This search concerns Si3GeO8 (P3): which share of Si replaced by Sn gives a lattice parameter c of 10.0430 Å, within 0.0600 Å? Each run is a MACE-MPA-0+D3(BJ) calculation in MACE. The settings available for the runs are 0, 33.3, 66.7 and 100 %, and no others.

At 66.7 %, the first result is 9.6047 Å.

This falls short of the target. A second run at 33.3 % shows how the value responds, giving 9.2499 Å.

Since the step went the wrong way, we run at 100 % on the opposite side and get 10.0554 Å.

The value lies within the tolerance of the target, so no further runs are needed.

Interpolation between the runs puts the exact value of 10.0430 Å at roughly 99.1 %.